Biaxial strain in the (001) plane needed for a given volume per atom of NiCu4Ag2 (I4mm)

The question is at which biaxial strain in the (001) plane the volume per atom of NiCu4Ag2 (I4mm) reaches 12.59 Å³, within 0.01 Å³. Calculations with PBEsol in VASP answer it. Runs are available only at -4.5, -3, -1.5 and 0 %.

Starting at 0 %, the calculation gives 12.72 Å³. The last result was too high. The next setting was chosen on the side indicated by a known effect. That effect is that stretching a crystal usually gives it more volume. With -1.5 %, the value is 12.70 Å³.

The value moved toward the target but fell short. So the next run goes further, to -4.5 %. It gives 12.59 Å³. No further runs are needed. The tolerance is met.